For WMoSe2S2 (P-6m2), the biaxial strain in the (0001) plane was sought at which the calculated effective hole mass equals 0.80 mₑ within 0.01 mₑ. All runs used PBE+D3(BJ) in VASP 6.6.1. At -0.75, 0, +0.75 and +1.5 %, and at no other setting, runs could be performed.

The search begins at +1.5 %, where the result is 0.70 mₑ. Here the opening run sat at a limit of the range and came out too low. The search therefore turns to the remaining side, where +0.75 % gives 0.72 mₑ. Since the previous step helped but fell short, -0.75 % is tried next and gives 0.80 mₑ. That is close enough to 0.80 mₑ, and the search concludes after three runs.